Which of the crystals of two elements has the wanted mean nearest-neighbour distance

Which of 10 crystals of two elements has a mean nearest-neighbour distance of 2.43 Å, within 0.03 Å? We calculate the mean nearest-neighbour distance for one candidate at a time, using PET-MAD-S 1.6 in UPET 0.3.1. We already know the mean atomic mass for all candidates. The table shows these values.

| candidate | structure | mean atomic mass (u) |
|---|---|---|
| NiS | R3m | 45.38 |
| PtAs2 | Pa-3 | 114.97 |
| TaV2 | cubic Laves | 94.28 |
| Ir2B3 | C2/m | 83.37 |
| MoAs2 | C2/m | 81.93 |
| Ag3Au | Pmm2 | 130.15 |
| HfO2 | Pbcn | 70.16 |
| Ge5Pb3 | P3m1 | 123.09 |
| Si2C | P-3m1 | 22.73 |
| ZnO | P6_3mc | 40.69 |

Among crystals of two elements, a higher mean atomic mass mostly goes with a larger mean nearest-neighbour distance. This is known from earlier results. It guided my choice. First we calculate Ir2B3. It gives 2.02 Å. The result is below the target. The next candidate should have a higher mean atomic mass. We choose Ag3Au, at 130.15 u. It gives 2.90 Å. We draw a straight line through the last two results. It meets the target at a mean atomic mass of about 105.17 u. The nearest remaining crystal is PtAs2 (114.97 u). Its result is 2.44 Å. This is within the tolerance of the target. So this is the crystal we were looking for.